Tuning the density of VMn4Cr2W (R-3m) by biaxial strain in the (0001) plane

We want to find the biaxial strain in the (0001) plane at which VMn4Cr2W (R-3m) has a density of 9.98 g/cm³, to within 0.01 g/cm³. The calculations are done with PBEsol in Quantum ESPRESSO. In this protocol, the allowed settings are fixed to 0, +0.75, +1.5 and +2.25 %. Intermediate settings cannot be run.

We start at 0 % and obtain 10.06 g/cm³. Known from physics: stretching a crystal usually lowers its density. With the current value too high, the search moves to +0.75 % and obtains 9.98 g/cm³. That is close enough to the target, and no further run is needed.